## Searching crystals that contain gallium for a target formation energy

We look for a formation energy of -1.1147 eV/atom, within 0.0700 eV/atom, among 13 crystals that contain gallium. Each candidate is calculated in turn with MACE-MPA-0 in MACE 0.3.16. Here are the mean nearest-neighbour distances of all candidates, taken from earlier calculations.

```
candidate    structure  mean nearest-neighbour distance (Å)
AlGa2As3            Cc                                 2.48
GaAl3N4           Amm2                                 1.89
Ti4AlGa3          Pmmm                                 2.80
CaGa2CdPd       P4/nmm                                 2.73
Sc3Ga2N5        I4/mmm                                 2.08
Ga3InBi4            Cm                                 2.79
Sc3Ga2N5          C2/m                                 2.18
Li3Al2GaO6          Cm                                 1.80
Ga2InN3          P-3m1                                 2.18
ScGaCu2S4        I-42m                                 2.34
Al3GaIn2Sb6         Cm                                 2.71
ZnGa4CdO8         C2/m                                 1.96
Mg4GaRe          F-43m                                 2.83
```

Earlier results for crystals that contain gallium show that those with a larger mean nearest-neighbour distance mostly have a higher formation energy. This guides the choice of the next candidate.

The first candidate is ScGaCu2S4, with a formation energy of -0.8611 eV/atom.

That is above the target, so the next candidate has a smaller mean nearest-neighbour distance: Sc3Ga2N5 (C2/m), at 2.18 Å. It gives -1.1583 eV/atom.

This crystal is the one that was looked for, so the search stops here.